Which biaxial strain in its plane brings the film height of InSe (single layer) to 5.282 Å, give or take 0.007 Å? The answer comes from PBEsol calculations in ABINIT. The data set covers -1.5, -0.75, 0, +0.75 and +1.5 % and no intermediate settings.

A first calculation at -0.75 % yields 5.378 Å. One run cannot show the direction, and this one came out too high. The next run, at +0.75 %, gives 5.314 Å. A linear estimate from the previous two runs gives about +1.50 %. Next comes +1.5 %, the nearest available setting, with 5.280 Å. This is within the tolerance, so the search ends here.

In the order in which they were made, the runs described above are as follows.

| strain (%) | height (Å) |
|---|---|
| -0.75 | 5.378 |
| 0.75 | 5.314 |
| 1.5 | 5.280 |